Our aim is to tune the strain along [110] under uniaxial stress until the volume per atom of In2SbAs (P-4m2) equals 30.676 Å³ within 0.007 Å³, with every step computed using LDA in CP2K 2026.2. The settings available for the runs are limited to -1, -0.5, 0, +0.5 and +1 %.

We begin at 0 %, where the calculation yields 30.646 Å³. The result up to this point is too low. It is known that stretching a crystal usually gives it more volume, so the setting has to be shifted accordingly, and with +1 % the calculation gives 30.718 Å³.

From the last two points, a straight line hits the target at about +0.42 %. Running at +0.5 %, as close as the settings allow, yields 30.677 Å³. That is within the tolerance around the target of 30.676 Å³, which brings the search to an end.